This search looks for the pressure that gives Sb (R-3m) a volume per atom of 27.8 Å³, within 0.1 Å³. All runs use PBE+D3(BJ) in CP2K 2026.2. The choice is limited to 0, 1.5, 3 and 4.5 GPa. Runs at other settings are not possible.

Run 1, at 0 GPa: 30.3 Å³. Current value: too high. Since pressure lowers the volume per atom, the search moves toward 3 GPa. The run at 3 GPa gives 28.5 Å³. By a straight line through the last two results, the target lies near 4.2 GPa. 4.5 GPa is the closest setting available. It yields 27.8 Å³. This is close enough. The search is complete after three runs.